Adjusting the pressure to set the volume per atom of TaSbO5 (I4mm)

Let us ask at what pressure the volume per atom of TaSbO5 (I4mm) equals 17.88 Å³, allowing a tolerance of 0.10 Å³. The answer comes from calculations with PBEsol, made in VASP. Calculations are available only at the following settings: 0, 5, 10, 15 and 20 GPa.

At 0 GPa, the starting point, the result is 18.56 Å³. It helps here to recall that pressure lowers the volume per atom. The value obtained so far is too high, so the next run uses 10 GPa, on the side this indicates, and yields 17.16 Å³. A linear estimate from the last two runs places the target near 4.9 GPa. We take the nearest available setting, 5 GPa, and obtain 17.85 Å³. With this result inside the tolerance, the search is complete. It took three runs.